**The biaxial strain in the (0001) plane at which W4Se7S (P3m1) reaches a target density**

Which biaxial strain in the (0001) plane gives W4Se7S (P3m1) a density of 10.020 g/cm³, within 0.030 g/cm³? We address this with GFN1-xTB calculations in tblite. Calculations are available only at -2, -1, 0, +1 and +2 %.

We begin with 0 %, which gives 9.830 g/cm³. The result to date is too low. The next step follows from the fact that stretching a crystal usually lowers its density. Setting -1 % gives 10.000 g/cm³. The search is complete after two runs, as this result lies within the tolerance.